The question considered is which strain along [0001] under uniaxial stress brings the band gap of Al4InAs3P2 (R3m) to 0.652 eV, with a tolerance of 0.005 eV. It is answered by PBEsol calculations in VASP. Calculations are available only at the following settings: -1, 0, +1 and +2 %.

The search begins at 0 %, where the result is 0.685 eV. The result lies above the target. To establish the direction, a second calculation is performed at +2 %, which yields 0.609 eV. On a straight line through the last two results, the target lies at approximately +0.9 %. At +1 %, the closest available setting, the value is 0.651 eV. This value lies within the tolerance of the target, and the search stops after three runs.

For reference, every run described above is collected in the table below, in chronological order.

```
strain (%)  band gap (eV)
0                   0.685
2                   0.609
1                   0.651
```